Which of 11 crystals of space group P-3m1 that contain antimony has an elastic constant C12 of 39.41 GPa, within 2.00 GPa? This is answered by calculating the elastic constant C12 of one candidate at a time, with PET-OMAD-S in UPET 0.3.1. Listed below is the formation energy for each candidate, known from calculations carried out earlier.

```
candidate  formation energy (eV/atom)
SrCd2Sb2                       -0.507
BaMg2Sb2                       -0.780
CaSn2Sb2                       -0.278
CuAuSb2                        -0.035
CaMg2SbAs                      -0.821
Nb2BiSbS4                      -0.916
In6Sb5P                         0.009
ZrCu2Sb2                       -0.241
Ba2TiSbS6                      -1.297
CaBe2Sb2                       -0.314
CaMg2Sb2                       -0.734
```

Earlier results for crystals of space group P-3m1 that contain antimony show that those with a higher formation energy mostly have a higher elastic constant C12. This guides the choice of candidates.

1. The search begins with SrCd2Sb2, which gives 29.07 GPa.
2. To bring the result up, the search picks a crystal with a higher formation energy: CaSn2Sb2 (-0.278 eV/atom). It gives 55.62 GPa.
3. A linear estimate from the last two results places the target near a formation energy of -0.418 eV/atom. The closest remaining candidate is CaBe2Sb2, at -0.314 eV/atom. It gives 32.03 GPa.

The search ends here without a match. Judging by the results so far and by the rule that guided the search, the wanted crystal should have a formation energy between -0.314 eV/atom and -0.278 eV/atom, but none of the untried candidates lies in that range. The closest result was that of CaBe2Sb2, at 32.03 GPa.